### Selecting one of the crystals of space group R3 that contain oxygen by its Debye temperature

Which of 13 crystals of space group R3 that contain oxygen has a Debye temperature of 186.72 K, within 20.00 K? The Debye temperature is calculated for one candidate at a time, with MACE-MPA-0 in MACE. The mean atomic mass of each candidate is already known. It is listed below.

\begin{tabular}{lr}
\hline
candidate & mean atomic mass (u) \\
\hline
Li2TaPO6 & 32.2 \\
TiAl3O6 & 22.5 \\
Li2ZrWO6 & 38.5 \\
SrSc2SnO6 & 39.2 \\
In3BiO6 & 64.9 \\
Ti2MnCdO6 & 35.9 \\
La2LuInO6 & 66.4 \\
MgGeSn2O6 & 43.0 \\
Y2ScGaO6 & 38.8 \\
ZnIn2SnO6 & 51.0 \\
ZnSnBi2O6 & 69.8 \\
Na3PH6O7 & 12.8 \\
Lu2MgHfO6 & 64.9 \\
\hline
\end{tabular}

Among crystals of space group R3 that contain oxygen, a higher mean atomic mass mostly goes with a lower Debye temperature, according to earlier results. The search made use of this. La2LuInO6 is calculated first. Its Debye temperature comes out as 332.39 K. The result is too high. The next crystal, ZnSnBi2O6, has a higher mean atomic mass of 69.8 u. It yields 195.36 K. This crystal is therefore the one sought.